**Tuning the minimum direct gap of WS2 (R3m) through the number of layers**

Calculations with PBE+D3(BJ) in the unnamed plane-wave code locate the number of layers at which the minimum direct gap of WS2 (R3m) comes to 1.843 eV, accepting a deviation of 0.020 eV. We compute this quantity only at 1, 2, 3 and 5 layers.

We start at 3 layers and obtain 1.762 eV. The value falls short of the target. Since one run does not reveal the direction, we calculate a second point at 1 layer and obtain 1.921 eV. Since the results at 1 layer and 3 layers bracket the target, we choose 2 layers, between them, and obtain 1.839 eV. With this value inside the tolerance around the target of 1.843 eV, the search concludes.